A target density of 5.094 g/cm³, with a tolerance of 0.010 g/cm³, is set for Cd2SeS (R3m). The required biaxial strain in the (0001) plane is located by calculations with PBE+D3(BJ) in VASP. Calculations can be carried out at 0, +1, +2 and +3 % and at no other settings.

A value of 5.182 g/cm³ results from the initial run at 0 %. Because stretching a crystal usually lowers its density, and the value so far is too high, the search was moved to +1 %. A value of 5.127 g/cm³ was found.

A linear estimate from the last two runs places the target at about +1.6 %. The run is made at +2 %, the nearest available setting, and gives 5.074 g/cm³. No setting gives a result within the tolerance. The target of 5.094 g/cm³ lies between the results for the neighbouring settings +1 % and +2 %, but neither is close enough. The closest is +2 %, with 5.074 g/cm³. A straight line between the two results reaches 5.094 g/cm³ at about +1.6 %.

All runs described above are listed below in the order in which they were made.

| strain (%) | density (g/cm³) |
|---|---|
| 0 | 5.182 |
| 1 | 5.127 |
| 2 | 5.074 |